### Tuning the minimum direct gap of MgZn2SeS2 (P3m1) by pressure

I ask at which pressure the minimum direct gap of MgZn2SeS2 (P3m1) reaches 1.765 eV, within 0.010 eV, and answer it with PBE calculations in GPAW. For this question I am restricted to runs at 0, 1, 2, 3 and 4 GPa.

The run at 0 GPa comes first and gives 1.697 eV. I began at an extreme setting, and the value came out too low. That leaves the settings on a single side, and of these I take 1 GPa next. The result is 1.759 eV. This is within the tolerance, so I stop here.